This search uses PBE0 in PySCF 2.15.1 to find out at which biaxial strain in the (11-20) plane the band gap of CdTe (wurtzite) comes to 1.99 eV, within 0.02 eV. For the record, PBEsol was used to relax the crystal structures before these values were calculated. Runs can be done only at -2, -1, 0, +1 and +2 %, and at no other settings.

The search opens with a run at +1 %. The result is 2.04 eV. That is above the target, and a single run does not show which way to move, so a second run is made at 0 %. It gives 2.15 eV.

The last step went the wrong way, so the next run is at +2 %, on the other side. It gives 1.92 eV. The search ends without a match. The target of 1.99 eV falls between the results for the neighbouring settings +1 % and +2 %, and both miss the tolerance. +1 % comes closest with 2.04 eV. Interpolating linearly puts the target at roughly +1.4 %.

Below is a summary of all runs, in the same order in which they were carried out.

```
strain (%)  band gap (eV)
1                    2.04
0                    2.15
2                    1.92
```